## Finding the strain along [001] under uniaxial stress that gives AlHO2 (Pa-3) a chosen band gap

The aim is to find the strain along [001] under uniaxial stress at which AlHO2 (Pa-3) has a band gap of 6.226 eV, within 0.010 eV. Each run is an r2SCAN calculation in the unnamed code. Only 0, +0.8, +1.6 and +2.4 % are possible as settings for the runs.

The first run, at 0 %, gives 6.452 eV. An end setting was tried first, and the value it gave lies above the target. The remaining candidates are therefore all on one side. +0.8 % is next and yields 6.376 eV. By a linear estimate from the last two runs, the target lies at about +2.38 %. The next run uses the nearest setting, +2.4 %, and gives 6.220 eV. This is within the tolerance. The search is complete.

The table below lists every run described above, in the order in which it was made.

```
strain (%)  band gap (eV)
0                   6.452
0.8                 6.376
2.4                 6.220
```